Among 9 crystals of three elements, a crystal is sought whose band gap equals 0.470 eV, within 0.040 eV. Each candidate is calculated in turn with LDA in Elk. The geometries come from an earlier relaxation with PBEsol.

For all candidates, the mean atomic mass is known already, as listed here.

```
candidate         structure  mean atomic mass (u)
TiSiO4                 Cmmm                  23.3
GeSnPb2                P3m1                 151.4
LiAuCl2              P4/mmm                  68.7
YTaW4                 F-43m                 167.5
LiScS2                P-6m2                  29.0
Sr3BiAs               Pm-3m                 109.4
TaNbMo2                P2/m                 116.4
Cu2BrCl               P-4m2                  60.6
CaZrO3     cubic perovskite                  35.9
```

For crystals of three elements, earlier results indicate that the band gap is mostly smaller where the mean atomic mass is higher. This trend guides the choice. As a starting point, LiAuCl2 is calculated, giving a band gap of 0.225 eV. The value is below the target. Moving to a lower mean atomic mass, the search turns to Cu2BrCl (60.6 u), which gives 0.459 eV. This crystal is therefore the one sought, and the search ends.